**Volume per atom of NiSi2 (fluorite) as a function of pressure**

The question is this. At what pressure does the volume per atom of NiSi2 (fluorite) reach 12.93 Å³, within 0.02 Å³? We answer it with PBEsol calculations in CP2K 2026.2. We can only run the calculations at 0, 1.5, 3 and 4.5 GPa.

The first run is at 0 GPa. It gives 13.17 Å³.

The result so far is too high. Physics gives a guide here: pressure lowers the volume per atom. Following it, we choose 3 GPa and obtain 12.93 Å³. The result falls within the tolerance. No further runs are needed.